Target: a density of 6.24 g/cm³ (tolerance 0.01 g/cm³) for MgPbO2 (P4/nmm), to be reached by adjusting the strain along [001] under uniaxial stress. Method LDA, code SIESTA 5.4.2. No settings other than -1.6, -0.8, 0, +0.8 and +1.6 % can be run.

A first calculation at +0.8 % yields 6.29 g/cm³. Because stretching a crystal usually lowers its density, a value that is too high calls for a move toward +1.6 %. That run gives 6.24 g/cm³. This matches the target within tolerance. Two runs in total.